The aim is a Fermi velocity of 5.986 ×10⁵ m/s for InCuTe2 (C2/m), within 0.006 ×10⁵ m/s, and the setting to vary is the biaxial strain in the (100) plane. Each run is a PBE+D4 calculation in CP2K. I can only run the calculation at -1, -0.5, 0, +0.5 and +1 %, so I will restrict the search to these settings.

I begin at 0 %, which gives 6.076 ×10⁵ m/s.

Too high, then. I do not yet know which way to move, so I try −0.5 %, which gives 6.096 ×10⁵ m/s.

The direction was wrong, so I turn round and go to +0.5 %. This gives 6.030 ×10⁵ m/s.

A linear estimate based on the last two runs points to about +1.17 %. At +1 %, the nearest available setting, the result is 5.988 ×10⁵ m/s.

That meets the target 5.986 ×10⁵ m/s within the tolerance, and I stop.